Using r2SCAN in GPAW, we search for the pressure at which the mean nearest-neighbour distance of NbSnS2 (P6_3/mmc) comes to 2.5206 Å, allowing a deviation of 0.0020 Å. We can run the calculation only at 0, 1.5, 3, 4.5 and 6 GPa.

The first run, at 1.5 GPa, gives 2.5433 Å. So far the value is too high. Given that pressure usually brings the atoms closer together, the search turns to 3 GPa, where the calculation yields 2.5321 Å. Drawing a straight line through the last two results, we expect the target at about 4.5 GPa. The nearest setting we can use is 4.5 GPa, which yields 2.5219 Å. Here the result reaches the target of 2.5206 Å within the tolerance, and the search ends.